I go through 13 crystals of space group Cmmm one by one, calculating the Fermi velocity with PBEsol in GPAW 26.7.0, until one is within 0.3 ×10⁵ m/s of 7.1 ×10⁵ m/s.

Table of volume per atom for the candidates, taken from earlier calculations:

```
candidate,volume per atom (Å³)
NbW3,16.056
InAg,20.228
Mn2NiPt,13.329
NbMo,16.240
TaMo3,15.842
TiVGe2,14.797
MnW,13.463
GaAg,16.869
Co2NiPd,11.678
AlAg,16.552
SrLa,41.453
TiMo3,15.353
MnFe3,10.900
```

Among crystals of space group Cmmm, a larger volume per atom has mostly gone with a higher Fermi velocity in earlier results, so I let the volume per atom guide my choice.

I begin with NbW3 and get 7.5 ×10⁵ m/s. The result is too high. Next is TiVGe2, with a volume per atom of 14.797 Å³, which is smaller. It gives 3.1 ×10⁵ m/s. Since the value is too low, I pick TaMo3, whose volume per atom is larger at 15.842 Å³. Result: 7.1 ×10⁵ m/s. This crystal meets the target of 7.1 ×10⁵ m/s, and the search is over.